Finding the biaxial strain in the (0001) plane that gives ScAlGa2O6 (R3) a chosen density

At which biaxial strain in the (0001) plane does the density of ScAlGa2O6 (R3) reach 5.34 g/cm³, within 0.01 g/cm³? Calculations with PBEsol in VASP 6.6.1 answer this. Calculations are available only at -2.25, -1.5, -0.75 and 0 %.

A first run at −1.5 % yields 5.28 g/cm³. So far the result is too low, and stretching a crystal usually lowers its density. The search therefore continues with −2.25 %, giving 5.33 g/cm³. The search therefore ends, since the result is within the tolerance.